Selecting from crystals of three elements by maximum zone-centre phonon frequency without LO shift

Among 10 crystals of three elements, we look for a maximum zone-centre phonon frequency without LO shift of 273 cm⁻¹, give or take 20 cm⁻¹. The candidates are calculated one after another using PET-MAD-S 1.6 in UPET.

The table below lists the volume per atom for every candidate, taken from earlier calculations.

\begin{tabular}{lrr}
\hline
candidate & structure & volume per atom (Å³) \\
\hline
GaHgO2 & P6\_3/mmc & 13.0 \\
GaBN2 & P3m1 & 8.6 \\
NaSiSn & P4/nmm & 26.1 \\
Zr3Ge4Sn & P3m1 & 26.8 \\
Sc2Cl3F3 & P-6m2 & 15.9 \\
Rb5ICl4 & P4/mmm & 37.9 \\
Cd2Hg5Se7 & R3m & 29.5 \\
VMoN2 & Imm2 & 9.3 \\
TiNbSi2 & Immm & 15.1 \\
ScZn3B & Pm-3m & 14.5 \\
\hline
\end{tabular}

Earlier results for crystals of three elements show that those with a larger volume per atom mostly have a lower maximum zone-centre phonon frequency without LO shift. We use this to guide the choice.

1. The search begins with Cd2Hg5Se7, which gives 186 cm⁻¹.
2. That is too low, so the next candidate should have a smaller volume per atom: NaSiSn, with 26.1 Å³. It gives 264 cm⁻¹.

That lies close enough to 273 cm⁻¹, so this is the crystal the search was meant to find.